Solution: choosing the share of Au replaced by Ag that gives AuSn (NiAs type) its wanted lattice parameter c

Sought is the share of Au replaced by Ag that brings the lattice parameter c of AuSn (NiAs type) to 5.582 Å, to within 0.001 Å, as calculated with r2SCAN in VASP. Results can be obtained for 0, 37.5, 50, 75 and 100 %, and for no other settings.

At 50 %, the first run gives 5.586 Å. Too high so far. A second run at 0 %, needed to see the direction, gives 5.598 Å.

By a linear estimate from the last two runs, the target lies near 67 %. The closest setting available, 75 %, gives 5.582 Å. The search therefore ends here, after three runs, with a result close enough to 5.582 Å.

The table below collects every run from the steps above, in the order they were carried out.

```
share replaced (%)  c (Å)
50                  5.586
0                   5.598
75                  5.582
```